Which of 12 crystals of space group Cmc2_1 has a Young's modulus of 232.74 GPa, within 9.00 GPa? Calculations with PBE in VASP are run for one candidate at a time. Earlier calculations give the volume per atom of each candidate. The values are listed below.

```
candidate  volume per atom (Å³)
CsKSe3                   36.297
Al3As2P                  22.592
CsKTe3                   43.535
Si2As2O                  21.012
GaIn2P3                  24.410
Al2InAs3                 25.313
Al2InP3                  22.486
Ti2N2O                   16.694
Al2InN3                  12.158
Al3PN2                   13.236
Si2N2O                   12.175
Si2P2O                   18.953
```

Among crystals of space group Cmc2_1, a larger volume per atom mostly goes with a smaller value of the Young's modulus, according to earlier results. The search uses this relation. For the first candidate, Si2P2O, the Young's modulus is 83.06 GPa. Since the result is too low, a candidate with a smaller volume per atom is chosen. Al2InN3 has a volume per atom of 12.158 Å³ and gives 240.94 GPa. This crystal meets the target of 232.74 GPa within the tolerance. Two runs were needed in total.